Among 8 crystals that contain potassium, the aim was a maximum zone-centre phonon frequency without LO shift of 308.69 cm⁻¹ to within 30.00 cm⁻¹. Each candidate was calculated in turn with PBE in VASP 6.6.1.

Each candidate's mean nearest-neighbour distance, taken from earlier calculations, is given in the table.

```
candidate          mean nearest-neighbour distance (Å)
K2IBr (P4/mmm)                                    3.61
KMgAs (P4/nmm)                                    2.99
KBr (rock salt)                                   3.35
K4GeCS6 (P-62m)                                   2.37
KMgSb (P4/nmm)                                    3.18
K3LiCr2O8 (P-3m1)                                 1.93
KMgBi (P4/nmm)                                    3.25
KGdSeO (R3m)                                      2.70
```

Earlier results for crystals that contain potassium showed that those with a larger mean nearest-neighbour distance mostly had a lower maximum zone-centre phonon frequency without LO shift, and this guided the choice.

First, KMgSb was calculated and gave 259.63 cm⁻¹. The result was below the target, so KMgAs came next, at a smaller mean nearest-neighbour distance of 2.99 Å. It gave 289.18 cm⁻¹. This crystal was the one sought, which ended the search.